### How the pressure can bring SiC (Pnnm) to a wanted maximum zone-centre phonon frequency without LO shift

To find out at which pressure the maximum zone-centre phonon frequency without LO shift of SiC (Pnnm) equals 1015 cm⁻¹ to within 4 cm⁻¹, a series of PBEsol calculations was run in GPAW 26.7.0. Only the settings 0, 4, 8, 12 and 16 GPa were available for the runs.

The search begins at 0 GPa, where the result is 948 cm⁻¹. A value below the target was obtained in the first run, which used a setting at one end of the range. The search is therefore continued on the one remaining side, with 8 GPa. The result is 994 cm⁻¹. A linear estimate from the last two runs puts the target near 11.7 GPa, so I chose the nearest available setting, 12 GPa, where the result is 1016 cm⁻¹. This value is sufficiently close to the target, and so no further runs were needed.